## Search among crystals that contain lutetium by band gap

Which of 11 crystals that contain lutetium has a band gap of 4.0 eV, within 0.2 eV, is determined by calculating the band gap for one candidate at a time with r2SCAN+rVV10 in VASP. Before these calculations, the structures were relaxed with PBE.

For every candidate, the mean atomic mass is available in advance, as listed here.

```json
[
  {"candidate": "LaLuAl2O6", "structure": "I-42m", "mean atomic mass (u)": 46.38},
  {"candidate": "LuInO3", "structure": "C2/m", "mean atomic mass (u)": 67.56},
  {"candidate": "LuYTa2O8", "structure": "C2", "mean atomic mass (u)": 62.81},
  {"candidate": "LuGaPb", "structure": "Imma", "mean atomic mass (u)": 150.63},
  {"candidate": "LuAlGa2O6", "structure": "R3", "mean atomic mass (u)": 43.74},
  {"candidate": "K3LuI6", "structure": "Fm-3m", "mean atomic mass (u)": 105.37},
  {"candidate": "NaLuBiI", "structure": "P4/mmm", "mean atomic mass (u)": 133.46},
  {"candidate": "LaLuAl2O6", "structure": "Imm2", "mean atomic mass (u)": 46.38},
  {"candidate": "SrLuCuS3", "structure": "Cmcm", "mean atomic mass (u)": 70.39},
  {"candidate": "LuRe2SiC", "structure": "Cmcm", "mean atomic mass (u)": 117.50},
  {"candidate": "La5LuO9", "structure": "P3m1", "mean atomic mass (u)": 67.57}
]
```

Among crystals that contain lutetium, a higher mean atomic mass has mostly gone with a smaller band gap in earlier results. The choice of candidate is guided by this. For LaLuAl2O6 (I-42m), the first candidate, a band gap of 4.3 eV is obtained. As the last value lies above the target, LuYTa2O8, with a higher mean atomic mass of 62.81 u, follows. It yields 4.5 eV. The value obtained for LuYTa2O8 moved in the wrong direction, so the mean atomic mass alone does not decide the outcome. Further candidates are calculated. With the result too high, La5LuO9 is calculated next, as its mean atomic mass of 67.57 u is higher. The value obtained is 4.1 eV. This is the crystal that was looked for. The search is concluded after three runs.